Which of 13 films with (11-20) faces has an ionisation energy of 5.37 eV, within 0.07 eV? Candidates are calculated one after another with PBE+D3(BJ) in VASP 6.6.1. Relaxation of the crystal structures had been carried out with PBEsol in advance.

Earlier calculations give the following values of band gap for the candidates.

```
candidate,crystal structure,film,band gap (eV)
Cd5TeSeS3(11-20),R3m,8.5 Å,1.5
BeGeAs2(11-20),R3m,7.6 Å,0.2
Zn3Cd2S5(11-20),R3m,5.9 Å,2.3
Li2SnN2(11-20),P-3m1,8.1 Å,0.7
Zn3Hg2SeS4(11-20),R3m,7.9 Å,1.6
GaP(11-20),wurtzite,9.6 Å,1.6
Al3AsP2(11-20),P3m1,9.8 Å,0.9
ZnCd2Te3(11-20),P3m1,4.5 Å,2.1
Zn3SeS2(11-20),P3m1,5.8 Å,2.3
InGaZnO4(11-20),R3m,8.3 Å,1.4
Na3LiS4(11-20),P-6m2,4.3 Å,1.7
MgZn2CdS4(11-20),P3m1,9.8 Å,2.5
Hg2AsI(11-20),R3m,9.0 Å,1.4
```

For films with (11-20) faces, earlier calculations indicate that the ionisation energy is mostly higher where the band gap is larger. Candidates are selected with this in mind.

The search starts with BeGeAs2(11-20), for which 4.94 eV is obtained. This is too low, so a crystal with a larger band gap is taken next: Li2SnN2(11-20), with 0.7 eV. It gives 4.27 eV. Contrary to the rule of thumb, Li2SnN2(11-20) lies further from the target, which shows that the band gap alone does not decide. The search goes on. Since the value is too low, Na3LiS4(11-20) is calculated next for its larger band gap of 1.7 eV. The result is 3.87 eV. Na3LiS4(11-20) does not follow the rule of thumb, as its result moved away from the target. The band gap thus does not account for everything, and the search is continued. Since the value is too low, MgZn2CdS4(11-20) is calculated next for its larger band gap of 2.5 eV. The result is 6.15 eV. The result is too high. ZnCd2Te3(11-20), whose band gap is smaller at 2.1 eV, follows and gives 5.34 eV. The search among the crystals ends here, since this one fulfils the condition.